For AuSn (NiAs type), we need the pressure at which its volume per atom comes to 21.25 Å³ within 0.06 Å³. We find it with PBEsol runs in the unnamed code. Any run has to use one of 0, 2, 4 and 6 GPa.

At 0 GPa, the first result is 22.53 Å³. Next comes 2 GPa, chosen because pressure lowers the volume per atom and the value so far is too high. This run gives 22.06 Å³. Linearly, the last two runs point to about 5.4 GPa. Running at 6 GPa, the nearest available, yields 21.29 Å³. That is close enough to the target of 21.25 Å³, and the search stops here.